The density of Ni4SiGe (Pmmn) is to be brought to 8.049 g/cm³, within 0.008 g/cm³, by choosing the strain along [010] under uniaxial stress. Each run is a MACE-MPA-0 calculation in MACE. Only -1.6, -0.8, 0, +0.8 and +1.6 % may be used as settings for the runs.

The first run, at 0 %, gives 8.131 g/cm³. At present the value is too high. It is known that stretching a crystal usually lowers its density, so the search moves to +0.8 %. This gives 8.092 g/cm³. A linear estimate from the last two runs puts the target near +1.68 %. We take the closest setting, +1.6 %, and obtain 8.054 g/cm³. This falls within the tolerance, which ends the search.